Using PBE+D3(BJ) in Quantum ESPRESSO 7.5, the Fermi velocity of 8 crystals of the NiAs type is calculated one at a time until one comes to 7.19 ×10⁵ m/s, within 0.20 ×10⁵ m/s.

We already know the mean atomic mass of all the candidates. They are listed here:

```
candidate,mean atomic mass (u)
AuHg,199
HgS,116
CdAu,155
InSe,97
AuSn,158
CuSe,71
BiSe,144
InS,73
```

For crystals of the NiAs type, earlier results suggest that the mean atomic mass and the Fermi velocity mostly rise together: a higher mean atomic mass tends to mean a higher Fermi velocity. I chose the candidates with this in mind. First came CdAu. Its Fermi velocity came out at 11.23 ×10⁵ m/s. The result lies above the target. The next candidate was InSe, with a lower mean atomic mass of 97 u, and it gave 7.84 ×10⁵ m/s. The linear estimate from the last two results is a mean atomic mass of about 86 u. The remaining candidate nearest to that is InS, at 73 u, and it gave 7.19 ×10⁵ m/s. Since that is close enough to 7.19 ×10⁵ m/s, this crystal is the one the search was meant to find, and the search ends after three runs.